For GaP (R-3m), the share of P replaced by N that gives a lattice parameter b of 3.322 Å, within 0.030 Å, is sought with MACE-MPA-0 calculations in MACE 0.3.16. Runs can be made at 0, 16.7, 83.3 and 100 % and at no other settings.

The search starts at 0 % and gets 3.811 Å. The first run used the extreme setting and gave a value that is too high, so only settings on one side remain. The next is 83.3 %, which gives 3.340 Å. That is close enough to 3.322 Å, within tolerance, so no further run is made.